The target is a volume per atom of 30.887 Å³, within 0.400 Å³. The candidates are 9 crystals that contain tellurium. They are calculated one after the other with PBE in VASP. The table lists the mean atomic mass of each candidate, which is already known:

```
candidate    structure  mean atomic mass (u)
ScTe         NiAs type                  86.3
Zn4Te3Se         P-43m                  90.4
Hg2TeSe          P-4m2                 151.9
Ge8Te3Se3S2       Pmm2                  79.1
ZnPbTe2           R-3m                 131.9
Zn7CdTe8           R3m                  99.4
Pb4AsTe2Br          Cm                 154.9
Hg4Te2SeS          R3m                 146.1
Zr2AlAsTe2       P-4m2                  89.9
```

Earlier results for crystals that contain tellurium show that a higher mean atomic mass mostly goes with a larger volume per atom. This guides the choice among these candidates. Ge8Te3Se3S2 is calculated first and gives 24.628 Å³. Since the result is too low, the next choice is ZnPbTe2, with a higher mean atomic mass of 131.9 u. The calculation gives 29.306 Å³. Drawing a straight line through the last two points gives a mean atomic mass near 149.7 u. Hg2TeSe, at 151.9 u, is the nearest remaining choice. It yields 33.769 Å³. By a linear estimate, the target corresponds to a mean atomic mass of about 139.0 u. Among those left, Hg4Te2SeS (146.1 u) is closest. The calculation gives 32.783 Å³. The range from 131.9 u to 146.1 u is where the wanted mean atomic mass should lie. That range follows from the results so far and the rule that guided the search. It contains no untried candidate. The closest result was 29.306 Å³, for ZnPbTe2. The search ends here without a match.